Goal: an ionisation energy of 4.808 eV for InSb (zinc blende), within 0.010 eV, by tuning the thickness of a film with (110) faces. Calculations: PBEsol in GPAW 26.7.0. My runs have to be done at one of 4.6, 6.9, 9.2 and 11.5 Å.

Run 1 at 9.2 Å: 4.577 eV. Below target. One run is not enough to choose a direction, so next is 4.6 Å, giving 4.804 eV. Close enough to 4.808 eV. Search done.